# The band gap of crystals that contain yttrium and the search for a target value

Goal: a band gap of 4.22 eV ± 0.20 eV among 12 crystals that contain yttrium. Candidates are calculated one by one (PBEsol, FLEUR MaX-R8.1). Before these calculations, the structures were relaxed using r2SCAN.

Each candidate's mean atomic mass is known beforehand and given below.

| candidate | mean atomic mass (u) |
|---|---|
| YSc2InN4 (P4mm) | 44 |
| YMgAu (P-62m) | 103 |
| YScN2 (P4/nmm) | 40 |
| LuY (P-6m2) | 132 |
| YScAlInN4 (Cm) | 41 |
| YPb3 (Cu3Au type) | 178 |
| Y2CdS4 (spinel) | 60 |
| YAuO2 (R-3m) | 79 |
| YOF (P4/nmm) | 41 |
| YSb (zinc blende) | 105 |
| LaY2Cd3 (P-3m1) | 109 |
| YScO3 (P2_1/m) | 36 |

Among crystals that contain yttrium, a higher mean atomic mass has mostly gone with a smaller band gap in earlier results, and the choice follows this.

The first run, for YPb3, gives 0.00 eV. Below the target, so a lower mean atomic mass is needed: YAuO2, at 79 u, gives 2.58 eV. The result is too low. YScO3, with the lower mean atomic mass of 36 u, follows and gives 4.10 eV. This is the crystal sought. The search took three runs.